Tuning the volume per atom of Ag (hcp) through the biaxial strain in the (10-10) plane

At which biaxial strain in the (10-10) plane does the volume per atom of Ag (hcp) come to 17.05 Å³, within 0.03 Å³? This question is answered here with PBEsol calculations in VASP. Only the settings -1.2, 0, +1.2 and +2.4 % were available for the runs.

I started with a run at −1.2 %, which gives 16.51 Å³.

It is known that stretching a crystal usually gives it more volume. As the current value was too low, this pointed towards 0 %, and that run returned 16.70 Å³.

Drawing a straight line through the last two results, the target would be reached at about +2.2 %. The closest setting available is +2.4 %, and it gives 17.03 Å³.

As this falls within the allowed deviation from 17.05 Å³, the search stopped here, having taken three runs in total.